# A screen of crystals of space group Fm-3m by effective electron mass

The aim is to find, among 13 crystals of space group Fm-3m, a crystal whose effective electron mass is 0.082 mₑ to within 0.020 mₑ. Candidates were calculated one after another using SCAN in GPAW.

The table below gives, for each candidate, the minimum direct gap obtained in earlier calculations.

```
candidate   minimum direct gap (eV)
Rb3Sb                           1.2
Na3GaF6                         6.3
Na3Sb                           1.0
Cs2AgBiBr6                      2.5
In2SiF6                         4.2
Cs2LiBiBr6                      3.5
Na3TlF6                         4.1
Na3InF6                         5.7
Tl2SiF6                         5.3
Na3YF6                          6.0
K2SiF6                          8.5
Na3ScF6                         6.6
Cs2AgAsCl6                      2.5
```

For crystals of space group Fm-3m, earlier results indicate that the effective electron mass is mostly larger where the minimum direct gap is larger. The choice of candidates follows this tendency.

Starting with Na3InF6, the result is 0.577 mₑ. The next candidate is Rb3Sb, selected for its smaller minimum direct gap of 1.2 eV, since the previous value was too high. Its result is 0.150 mₑ. As the result exceeds the target, the search moves to a smaller minimum direct gap. The next candidate, Na3Sb (1.0 eV), yields 0.095 mₑ. This crystal meets the target within the tolerance and is the one sought.